The aim is to find the biaxial strain in the (100) plane at which the mean nearest-neighbour distance of InTe (I4/mcm) reaches 3.001 Å, within 0.002 Å. This is determined by calculations with r2SCAN in VASP. No settings other than -2.4, -1.6, -0.8 and 0 % are accessible in the calculations.

The first run, at 0 %, gave 3.025 Å.

As the result is too high and stretching a crystal usually moves its atoms apart, the search was moved accordingly. With −1.6 %, 3.005 Å was obtained.

The last step went in the right direction but not far enough, so the next run was made further on, at −2.4 %. It gave 2.995 Å.

It was found that 3.001 Å falls between the results for −2.4 % and −1.6 %, which are neighbouring settings, while neither result is within the tolerance. The search was therefore ended without a match. −1.6 % is the closest, at 3.005 Å. A linear estimate places the target at about −1.92 %.

The sequence of runs is reproduced in the table that follows.

```
strain (%)  mean nearest-neighbour distance (Å)
0                                         3.025
−1.6                                      3.005
−2.4                                      2.995
```